Finding a target ionisation energy among films with (010) faces that contain phosphorus

The question is which of these 12 films with (010) faces that contain phosphorus has an ionisation energy of 5.12 eV, within 0.04 eV. The ionisation energy is calculated with PBE in VASP 6.6.1, one candidate at a time.

Here is the band gap of each candidate, taken from earlier calculations:

| candidate | crystal structure | film | band gap (eV) |
|---|---|---|---|
| AlGa3AsP3(010) | Cm | 3.9 Å | 1.91 |
| Al3InSb2P2(010) | Cm | 10.6 Å | 0.85 |
| Ga3SbAsP(010) | Cm | 6.2 Å | 0.29 |
| Al3SbAsP(010) | Imm2 | 8.2 Å | 0.73 |
| Al2GaAsP2(010) | Imm2 | 11.8 Å | 1.06 |
| Al2GaP3(010) | Cc | 5.8 Å | 0.47 |
| Al2AsP(010) | Cm | 4.0 Å | 2.09 |
| GaIn2AsP2(010) | Imm2 | 4.2 Å | 1.17 |
| AlIn2SbP2(010) | Imm2 | 8.6 Å | 0.62 |
| AlGa2AsP2(010) | – | 12 Å, As at the surface | 1.10 |
| AlGa2As2P(010) | Imm2 | 12.0 Å | 1.02 |
| Ga3SbP2(010) | Imm2 | 12.2 Å | 0.50 |

Among films with (010) faces that contain phosphorus, a larger band gap has mostly gone with a higher ionisation energy in earlier results, so the next candidate is chosen accordingly. The first candidate is Al2AsP(010), with an ionisation energy of 5.82 eV. The result is above the target, so I moved to a crystal with a smaller band gap, namely AlGa2AsP2(010) at 1.10 eV. It gives 5.26 eV. Linearly, the last two results point to a band gap near 0.85 eV. The next candidate is Al3InSb2P2(010), whose band gap of 0.85 eV is nearest, and it gives 5.14 eV. The value is acceptably close to 5.12 eV, which makes this crystal the answer.